Tuning the mean nearest-neighbour distance of SiC (Pmma) through the pressure

The goal is to find the pressure at which the mean nearest-neighbour distance of SiC (Pmma) comes to 1.735 Å, give or take 0.001 Å. The tool for this is r2SCAN, run in VASP. The calculations could be run only at 0, 2, 4 and 8 GPa.

The first run, at 0 GPa, gives 1.761 Å. The value stands too high at this point. Because pressure usually brings the atoms closer together, the right move is clear. The search goes to 2 GPa. There it finds 1.756 Å.

The last step went the right way, but not far enough. The next run goes further, to 4 GPa, and gives 1.751 Å. Following a straight line through the last two points leads to about 10.4 GPa. The nearest setting on offer is 8 GPa, and it yields 1.735 Å. This meets the target closely enough, and the search ends.